Si2SnO6 (C2): finding the biaxial strain in the (001) plane that gives the wanted volume per atom

At which biaxial strain in the (001) plane does the volume per atom of Si2SnO6 (C2) come to 13.811 Å³, within 0.030 Å³? We run revTPSS calculations in VASP 6.6.1 to find out. At present the workflow accepts just the settings -2.4, -1.6, -0.8 and 0 %.

We start at 0 % and get 14.375 Å³. The current value is too high, and stretching a crystal usually gives it more volume. The next run therefore uses −1.6 % and returns 13.994 Å³. A straight line through the last two runs reaches the target at about −2.37 %. The nearest available setting is −2.4 %, and it gives 13.807 Å³. This falls within the tolerance, which completes the search in three runs.